The task is to find the share of Ba replaced by Ca that brings the lattice parameter a of BaZrO3 (I4/mcm) to 5.9731 Å, within 0.0100 Å. Each run uses SevenNet-l3i5+D3(BJ) in SevenNet. Runs are possible at 0, 25, 50, 75 and 100 % only.

Starting at 25 %, the calculation gives 5.8916 Å.
The result lies below the target. A second run at 50 % shows the direction and gives 5.7892 Å.
A straight line through the last two runs reaches the target at about 5 %. The nearest available setting is 0 %, and it gives 5.9746 Å.
This lies within the tolerance, so the search stops here.